We want to find the share of Ni replaced by Pt at which the distance to the site's neighbours of Fe3CoNi2 (P3m1) reaches 2.6330 Å, within 0.0030 Å. We answer this with calculations using PBEsol in VASP. The runs are limited to 0, 8.33, 16.67 and 25 %.

At 8.33 %, the first run gives 2.6278 Å. That is too low. To find out which way to go, we make a second run at 16.67 %. The result is 2.6348 Å. This is within the tolerance, and the search is finished.